At which strain along [0001] under uniaxial stress does the band gap of GaCuO2 (R-3m) reach 0.98 eV, within 0.01 eV? Calculations with PBEsol in VASP are used to find out. For this, the options are -0.8, 0, +0.8 and +1.6 %, with nothing outside that list.

At +0.8 %, the first result is 0.88 eV. This is too low, and the right direction is not yet known. At -0.8 %, the second run gives 0.98 eV. This is close enough to 0.98 eV, and the search ends.